The aim of this search is to find which of 11 crystals of two elements has a band gap of 0.8 eV, within 0.1 eV. The band gap is calculated for one candidate at a time with revPBE in the unnamed plane-wave code. The table below gives the known mean atomic mass for every candidate.

| candidate | mean atomic mass (u) |
|---|---|
| Rb2S (antifluorite) | 68 |
| NiF2 (rutile) | 32 |
| SiO2 (P4_12_12) | 20 |
| SnS (Cmcm) | 75 |
| BiTe (rock salt) | 168 |
| BeTe (zinc blende) | 68 |
| MgS (rock salt) | 28 |
| Li2Se (antifluorite) | 31 |
| HfB (rock salt) | 95 |
| CoSi2 (fluorite) | 38 |
| AlN (zinc blende) | 20 |

The choice among the candidates draws on earlier results for crystals of two elements, in which those with a higher mean atomic mass mostly have a smaller band gap. The first candidate is Rb2S, whose band gap comes out as 2.1 eV. As the value is too high, the search moved to a higher mean atomic mass, taking HfB (95 u). The outcome was 0.0 eV. From a linear estimate through the last two points, a mean atomic mass of about 85 u is expected to meet the target. SnS, with 75 u, lies closest, and it gave 0.9 eV. This identifies the crystal sought, and no further candidates need to be examined.